### Determination of the strain along [001] under uniaxial stress at which Zr3Ru2MoSi3 (Amm2) attains a prescribed volume per atom

This problem asks for the strain along [001] under uniaxial stress that brings the volume per atom of Zr3Ru2MoSi3 (Amm2) to 16.090 Å³, within 0.007 Å³. Each run is a PET-MAD-S 1.6 calculation in UPET 0.3.1. Calculations can be carried out only at the following settings: -1.5, -1, -0.5 and 0 %.

A first run is made at -1 %. It gives 16.071 Å³. The current value is too low. It is known that stretching a crystal usually gives it more volume, so the search continues with 0 %, which yields 16.136 Å³. A straight line through the last two runs reaches the target at about -0.71 %. The nearest available setting is -0.5 %, which gives 16.104 Å³. Neither -1 % nor -0.5 % gives a result within the tolerance, although the target of 16.090 Å³ lies between them and they are neighbours among the available settings. The nearer one is -0.5 %, with 16.104 Å³. By linear interpolation, the target would be reached at about -0.71 %.